### The strain along [11-20] under uniaxial stress required for a target uniaxial stress in W3MoSe6S2 (P3m1)

At which strain along [11-20] under uniaxial stress does W3MoSe6S2 (P3m1) attain a uniaxial stress of 2.3 GPa, to within 0.4 GPa? This was determined from PET-OMat-S+D3(BJ) calculations performed with UPET 0.3.1. Calculations are available only at the following settings: -2.4, -1.2, +1.2 and +2.4 %.

The first setting, -1.2 %, gives a value of -2.3 GPa.

It is known that more stretching needs more tensile stress. As the value so far was too low, the search moved to +1.2 %, where the result was 2.1 GPa.

This agrees with the target of 2.3 GPa within the tolerance, and the search ends after two runs.